Which shear strain between [1-100] and [11-20] gives MgI2 (CdI2 type) a band gap of 4.981 eV, within 0.010 eV? This is determined with G0W0@LDA in ABINIT 10.8.3. The structures used here were relaxed with PBE+D3(BJ) in advance. No settings other than 0, +1.12, +2.25 and +3.38 % are available for runs.

The search starts at 0 %, with a result of 5.103 eV.
The result of the first run, made at an end of the range, is too high. Only settings on one side are left, and +2.25 % comes next, giving 5.015 eV.
The last two runs, joined by a straight line, put the target at about +3.1 %. The run at +3.38 %, nearest available, gives 4.956 eV.
The search ends without a match. The results for +2.25 % and +3.38 %, which are neighbours, bracket 4.981 eV, yet both fall outside the tolerance. The closest is +3.38 % at 4.956 eV, and linear interpolation puts the target near +2.9 %.